## Finding the biaxial strain in the (0001) plane that gives Al2Ga3N5 (R3m) a chosen mean nearest-neighbour distance

Our question: at what biaxial strain in the (0001) plane does the mean nearest-neighbour distance of Al2Ga3N5 (R3m) reach 1.942 Å, within 0.001 Å? We answer it with PET-OMat-S calculations in UPET 0.3.1. Keep in mind that we cannot pick any setting we like. Runs exist for -0.75, 0, +0.75 and +1.5 % and nothing else.

Our starting point is 0 %. There the value is 1.931 Å.
Physics tells us that stretching a crystal usually moves its atoms apart. The value is too low, so we step to +1.5 %. The result is 1.942 Å.
This is within the tolerance, and the search ends. In total we made two runs.